### Biaxial strain in the (0001) plane required for a target Fermi velocity in ZrNbN2 (P-6m2)

This memo describes a search for the biaxial strain in the (0001) plane at which ZrNbN2 (P-6m2) has a Fermi velocity of 4.211 ×10⁵ m/s, within 0.010 ×10⁵ m/s. Each run is a calculation with PBE in FLEUR. Before these calculations, the structures were relaxed with PBEsol. Only the settings -1, -0.5, 0, +0.5 and +1 % can be used for the calculations.

A first run at 0 % gives 4.282 ×10⁵ m/s. Since the result is too high and the direction is not known from a single run, we try -0.5 %. This gives 4.361 ×10⁵ m/s. A linear estimate from the last two runs puts the target at about +0.45 %. We run the nearest available setting, +0.5 %, and get 4.205 ×10⁵ m/s. This meets the target: at +0.5 %, the value is 4.205 ×10⁵ m/s. In total, three runs were needed.